# Selecting one of the films with (100) faces by its work function

Among 16 films with (100) faces, I looked for one with a work function of 4.19 eV within 0.07 eV, calculating the work function with PBE in GPAW for one candidate at a time. From earlier calculations, I compiled the mean nearest-neighbour distance of all candidates, as listed below.

```
candidate         crystal structure                     film  mean nearest-neighbour distance (Å)
CaTiBePb2(100)               P4/nmm                    6.7 Å                                2.727
Al2Ru(100)                   I4/mmm                    7.9 Å                                2.579
V2SO3(100)                        –    9 Å, S at the surface                                1.923
Ta2Ga3(100)                    P4/m                    9.6 Å                                2.724
Ti2O3(100)                     Pnma                    7.9 Å                                1.963
Sr2LaTaAs4(100)                C2/m                   14.3 Å                                2.803
Al4CuPt(100)                   I422                    9.2 Å                                2.520
TaSiAs(100)                  P4/nmm                    3.5 Å                                2.485
Ni2SiGe(100)                   P2_1                    9.3 Å                                2.352
TiPdSi2(100)                 Pmn2_1                    3.9 Å                                2.487
MgCu2SnSe4(100)                C2/m                    6.3 Å                                2.453
Fe2SiGe(100)                   P2_1                    4.6 Å                                2.346
TiSiGe(100)                    Fdd2                    4.9 Å                                2.378
GaSn(100)                         –  11 Å, Sn at the surface                                2.895
NbAsP(100)                     C2/m                   16.1 Å                                2.570
Pt2W5Si5Ge3(100)                  –   8 Å, Pt at the surface                                2.604
```

The choice of candidates was guided by earlier results for films with (100) faces, in which a larger mean nearest-neighbour distance was mostly accompanied by a smaller work function. The search opened with TaSiAs(100), which yielded 4.82 eV. This is too high, so I turned to a crystal with a larger mean nearest-neighbour distance: Ta2Ga3(100), whose mean nearest-neighbour distance is 2.724 Å. It gave 4.18 eV. This agrees with 4.19 eV within the tolerance, so no further candidates needed to be examined.